Biaxial strain in the (110) plane that gives SrTiO3 (P4/mbm) the wanted in-plane stress

The workflow varies the biaxial strain in the (110) plane for SrTiO3 (P4/mbm). It stops when the calculated in-plane stress is within 0.400 GPa of 1.987 GPa. All runs use rigid-ion Morse in LAMMPS 22 Jul 2025. Runs are possible only at the following settings: -1.6, -0.8, +0.8 and +1.6 %.

A first calculation is made at −0.8 %. It returns −2.142 GPa. The value so far is too low. Since more stretching needs more tensile stress, the next setting is taken from the side this points to. That setting is +0.8 %. It gives 1.964 GPa. This value lies within the tolerance. The search is complete after two runs.